For 11 crystals of four elements, the Young's modulus is not yet known. The crystal that reaches 415.5 GPa, within 10.0 GPa, is located by calculating the candidates successively with PET-OMAD-S in UPET. The mean nearest-neighbour distance of each candidate, known from earlier calculations, is listed in the table below.

| candidate | mean nearest-neighbour distance (Å) |
|---|---|
| TaNbWC3 (I4mm) | 2.177 |
| MgZnW2O8 (P2) | 1.878 |
| Ta6AlGeC4 (P-6m2) | 2.281 |
| Ta3Nb2VN6 (P31m) | 2.036 |
| V2W2B3C (Cm) | 2.029 |
| W2MoS8O (Cmmm) | 2.268 |
| MgZnAu2Pt8 (Cm) | 2.735 |
| AlGaIn2P4 (Cm) | 2.405 |
| TiNbSi2Ge2 (F222) | 2.574 |
| Si5GeSnC5 (R3) | 1.947 |
| Ca6As2Br3Cl3 (Pmmm) | 2.864 |

For crystals of four elements, previous results indicate that the Young's modulus is mostly lower where the mean nearest-neighbour distance is larger. The choice of the next candidate is based on this trend.

The first candidate is MgZnAu2Pt8, for which the Young's modulus comes out as 149.4 GPa. Since the value is too low, TaNbWC3 is calculated next, its mean nearest-neighbour distance (2.177 Å) being smaller. The result is 373.2 GPa. A straight line through the preceding two results points to a mean nearest-neighbour distance of about 2.072 Å. The candidate nearest this value is Ta3Nb2VN6 (2.036 Å), for which 413.2 GPa is obtained. Its value lies within the tolerance, and this crystal is accordingly the one that was sought. The search required three runs.